Goal: the biaxial strain in the (001) plane at which the mean nearest-neighbour distance of Hf3SnO8 (Amm2) reaches 2.0439 Å, within 0.0020 Å. Calculations use LDA in VASP 6.6.1. Calculations can be done for 0, +1.2, +2.4 and +3.6 % and for no other settings.

Run 1, at 0 %: 2.0322 Å.

The value so far is too low. It is known that stretching a crystal usually moves its atoms apart. So the next setting is +2.4 %. It gives 2.0559 Å.

Drawing a straight line through the two latest runs points to about +1.2 %. So the next run is at +1.2 %, which gives 2.0441 Å.

This is close enough. The search is complete after three runs.

Each run from the steps above is listed here. The order is the order of the runs.

\begin{tabular}{lr}
\hline
strain (\%) & mean nearest-neighbour distance (Å) \\
\hline
0 & 2.0322 \\
2.4 & 2.0559 \\
1.2 & 2.0441 \\
\hline
\end{tabular}